Biaxial strain in the (0001) plane as a control on the volume per atom of Al3InN4 (P6_3mc)

This section traces a search for the biaxial strain in the (0001) plane at which the volume per atom of Al3InN4 (P6_3mc) equals 11.83 Å³, within 0.03 Å³, based on PBEsol calculations performed in VASP. It should be kept in mind that the calculations were restricted to 0, +1, +2 and +3 %.

A first calculation at +3 % gives a value of 12.05 Å³. The current value is too high, and the physics offers a clear guide here: stretching a crystal usually gives it more volume. Following this, the search turns to +1 %, where the value is 11.73 Å³.

A linear estimate from the last two results places the target near +1.6 %. We therefore run at +2 %, the closest available setting, and obtain 11.89 Å³. No available setting meets the target of 11.83 Å³ within the tolerance. The results for the neighbouring settings +1 % and +2 % bracket it, but both miss. Of the two, +2 % comes closest, giving 11.89 Å³, and linear interpolation places the target at roughly +1.6 %.